Which of 10 crystals of space group I-4m2 that contain oxygen has a transverse speed of sound of 2.651 km/s, within 0.040 km/s? To answer this, the transverse speed of sound is calculated with r2SCAN in the unnamed code for one candidate after another. The table below lists the volume per atom of every candidate, taken from earlier calculations.

```
candidate   volume per atom (Å³)
Lu2VAsO8                  12.662
TiSnO4                    12.614
LaNbSi2O8                 11.871
LuNbSiGeO8                11.258
LuNbSi2O8                 10.842
Li2ScInO4                 10.530
Th2SiGeO8                 13.944
ZrHfO4                    14.182
ZrGeO4                    12.401
LaNbSiGeO8                12.242
```

The selection is guided by a trend seen in earlier results for crystals of space group I-4m2 that contain oxygen: a larger volume per atom mostly comes with a lower transverse speed of sound.

A first calculation for LaNbSiGeO8 gives a transverse speed of sound of 3.738 km/s. Since the value is too high, the next choice is ZrHfO4, with a larger volume per atom of 14.182 Å³. The result is 2.646 km/s. This is the crystal the search was looking for.